We looked for the share of O replaced by N at which InAuO2 (R-3m) has a lattice parameter c of 18.634 Å, to within 0.005 Å, using r2SCAN in VASP. Only the settings 0, 7.14, 12.5 and 25 % were available for the runs.

A first run was made at 12.5 % and gave 18.654 Å. Because the value was too high and one run gave no direction, we made a second run at 25 %. It came out at 18.678 Å. Drawing a straight line through the last two results put the target near 2.1 %. The closest setting we could use was 0 %. It gave 18.577 Å. With the target between the runs at 0 % and 12.5 %, we chose 7.14 % from the range between them. The result was 18.632 Å. The value was within the tolerance, so we stopped after four runs. Interpolated between the runs, exactly 18.634 Å would be reached at about 7.63 %.

Below, the runs described so far are listed in the order they were carried out.

| share replaced (%) | c (Å) |
|---|---|
| 12.5 | 18.654 |
| 25 | 18.678 |
| 0 | 18.577 |
| 7.14 | 18.632 |